### Selection among crystals that contain tungsten by electron–phonon coupling constant

Problem: from 12 crystals that contain tungsten, find a crystal with an electron–phonon coupling constant of 0.37 (tolerance 0.01). The electron–phonon coupling constant is computed with PBEsol in the unnamed plane-wave code for one candidate at a time.

The Drude plasma energy of each candidate is known from earlier calculations and is listed below.

```
candidate	structure	Drude plasma energy (eV)
NbWSi4	P4/mmm	3.74
WMoB	P3m1	5.48
CoW2B2	Immm	4.37
TiW3	Cmmm	6.56
TaW	CsCl type	8.22
TaWSi4	P4/mmm	3.86
TaWMo2	Heusler	7.61
MgPt2W	P4/mmm	5.97
W2Si3Ge	P4mm	2.77
Nb2W3	I4/mmm	7.31
AgIr2W	P4/mmm	7.15
VWSi4	P4/mmm	3.55
```

The choice is guided by a trend seen in earlier results for crystals that contain tungsten: where the Drude plasma energy is higher, the electron–phonon coupling constant is mostly larger.

The first candidate is TiW3. Its electron–phonon coupling constant comes out as 0.40. The value is too high. Moving to a lower Drude plasma energy, we calculate MgPt2W, whose Drude plasma energy is 5.97 eV, and obtain 0.37. With a result this close to 0.37, this crystal is the one looked for, and the search is complete.